The strain along [001] under uniaxial stress at which the band gap of Zn5Te4Se (Cm) attains 1.993 eV, to within 0.009 eV, is to be determined. For this purpose, calculations are carried out with HSE06 using VASP 6.6.1. All calculations were performed on structures that had been relaxed with r2SCAN beforehand. The settings open to calculation are restricted to 0, +1, +2 and +3 %.

The first run, at 0 %, gives 2.116 eV.

A value that is too high was obtained in the first run, which used the end point of the range of settings. The remaining settings all lie on one side of it, and +2 % is taken next. It gives 1.997 eV. The deviation from the target of 1.993 eV is within the tolerance, so the search stops here, after two runs in all.